At what number of layers does the band gap of WTe2 (P6_3/mmc) come to 1.467 eV, within 0.010 eV? This is settled by calculations with HSE06@PBE in GPAW. The crystal structures had been relaxed beforehand with r2SCAN+rVV10. Runs could be performed at 1, 2, 3 and 4 layers and at no other settings.

At 4 layers, the first run yields 1.267 eV. The first run, at the extreme end of the available settings, gives a value below the target, so only the settings on one side remain. The next is 2 layers, which gives 1.411 eV. The direction was right but the step too small, so 1 layer is tried next, giving 1.467 eV. The result meets the target of 1.467 eV within the tolerance, so the search stops here.